## Finding a crystal with a chosen Debye temperature among crystals of space group P3m1 that contain arsenic

Which of 11 crystals of space group P3m1 that contain arsenic has a Debye temperature of 247.11 K, within 8.00 K? We calculate the Debye temperature with PET-OMat-S in UPET 0.3.1, one candidate after another. The mean atomic mass of each candidate is already known and appears in the following table.

| candidate | mean atomic mass (u) |
|---|---|
| CuRhSbAs | 90.8 |
| In3As2P | 87.5 |
| Al2Ga6AsP7 | 47.8 |
| Al3As2P | 43.6 |
| Ga3As2P | 65.0 |
| GaIn2As3 | 87.4 |
| AlIn5As3N3 | 72.3 |
| AlGaSbAs | 73.3 |
| Ga2InBAs4 | 70.6 |
| Ga3As2N | 62.2 |
| CoRhBiAs | 111.4 |

The choice follows a trend from earlier results for crystals of space group P3m1 that contain arsenic: where the mean atomic mass is higher, the Debye temperature is mostly lower. The first candidate is Ga3As2N, and its Debye temperature comes out as 320.31 K. Since the result is too high, the next candidate has a higher mean atomic mass. We choose GaIn2As3 (87.4 u) and obtain 249.94 K. The value lies within the tolerance, so this is the crystal in question and no further candidates need checking.